### Screening crystals of space group Fm-3m that contain chlorine for a target band gap

The question is which of 12 crystals of space group Fm-3m that contain chlorine has a band gap of 0.926 eV, within 0.100 eV. The band gap is calculated with PBEsol in VASP 6.6.1, one candidate at a time.

For each candidate, the volume per atom is known from earlier work. The table lists them.

```
candidate	volume per atom (Å³)
Cs2IrCl6	28.88
LiTlCl3	32.30
Cs2NaYCl6	30.26
K2YAuCl6	28.90
Rb2GaAuCl6	25.37
Cs2GaAuCl6	26.04
Cs2InAgCl6	27.98
Rb2LaAgCl6	31.21
Rb2InCuCl6	25.03
Cs2CuBiCl6	27.84
Cs2GaTlCl6	30.54
K2GaAuCl6	25.02
```

Earlier results for crystals of space group Fm-3m that contain chlorine show that those with a larger volume per atom mostly have a larger band gap. That is a useful guide when choosing the next candidate.

For Cs2NaYCl6, the first one tried, the band gap is 5.044 eV. That is too high, so the next candidate should have a smaller volume per atom: K2GaAuCl6, with 25.02 Å³. It gives 0.000 eV. Drawing a straight line through the last two points, the target sits near a volume per atom of 25.98 Å³. The closest remaining crystal is Cs2GaAuCl6, at 26.04 Å³, which gives 0.000 eV. To bring the value up, the next candidate needs a larger volume per atom. That is Cs2CuBiCl6, with 27.84 Å³, which gives 0.864 eV. So this crystal is the one, found after four runs.